Using MS-PBEl in VASP, the density of Ru (hcp) is calculated at several values of the biaxial strain in the (0001) plane until it comes to 12.636 g/cm³, within 0.030 g/cm³. Only the following settings can be run: -1.6, -0.8, 0, +0.8 and +1.6 %.

We start at 0 % and obtain 12.484 g/cm³. The value so far is too low. Since stretching a crystal usually lowers its density, the next setting should lie on the side that corrects this, so the next run uses -1.6 %. It gives 12.782 g/cm³. From the last two results, a straight line meets the target at roughly -0.82 %. The run at -0.8 %, the closest available, gives 12.631 g/cm³. This is within the tolerance, so the search stops here.